## Finding the pressure at which Mg2SiGeN4 (Pc) reaches a target lattice parameter b

The lattice parameter b of Mg2SiGeN4 (Pc) is to reach 5.3333 Å, within 0.0050 Å, by a suitable choice of pressure. Calculations with PBEsol in the unnamed code find it. The available settings are limited to 0, 2.5, 5 and 10 GPa.

A first run at 0 GPa yields 5.3876 Å.

With the value too high and given that pressure usually shortens the lattice parameters, the search moves to 5 GPa. Result: 5.3342 Å. This matches 5.3333 Å within the tolerance, which ends the search.